To find the share of Ta replaced by Nb at which Ta3Al2W3 (R32) attains a bulk modulus of 191.74 GPa, within 0.70 GPa, we performed a series of PET-OMAD-S calculations with UPET. Since runs are possible only at 0, 33.3, 66.7 and 100 %, the answer is restricted to these values.

Starting at 66.7 %, we obtain 196.04 GPa. Being too high, this result called for a second run to establish the direction of change. At 33.3 %, we obtain 200.72 GPa. The straight line defined by the last two results crosses the target at approximately 97 %, so the next run was made at 100 %, the nearest available setting. It yields 191.49 GPa. This value lies within the tolerance, so the search was complete after three runs.